## The Debye temperature of crystals that contain tin and the choice of a suitable crystal

From 13 crystals that contain tin, a crystal is to be identified whose Debye temperature is 244 K, within 9 K. The Debye temperature is obtained one candidate at a time from PET-OMAD-S calculations in UPET.

The table below lists the mean atomic mass of each candidate, which is already known.

```
candidate                  mean atomic mass (u)
SnPbO3 (cubic perovskite)                    75
Li2CdGe2Sn (R3m)                             65
Si3Ge4Sn2C (Imm2)                            62
GeSnTeSe (P4/mmm)                            99
SiGeSnN4 (Pm)                                39
Nb2Ge2SnC (I-4m2)                            77
SrSn3Te4 (Pm-3m)                            119
Si4GeSn2PbC4 (Cm)                            56
SnPb2Se3 (P-3m1)                            128
SiGe2Sn (P-4m2)                              73
CuAuSn2 (P-3m1)                             124
Sn4PbS5 (I4/mmm)                             84
LiMgPdSn (F-43m)                             64
```

Among crystals that contain tin, the Debye temperature has in earlier results mostly fallen as the mean atomic mass rises, and the search is guided accordingly. For SiGe2Sn, the first candidate, the calculation gives 276 K. Since the value is too high, a candidate with a higher mean atomic mass is chosen, namely Sn4PbS5 (84 u). The calculation gives 240 K. This crystal is therefore the one sought, and the search ends.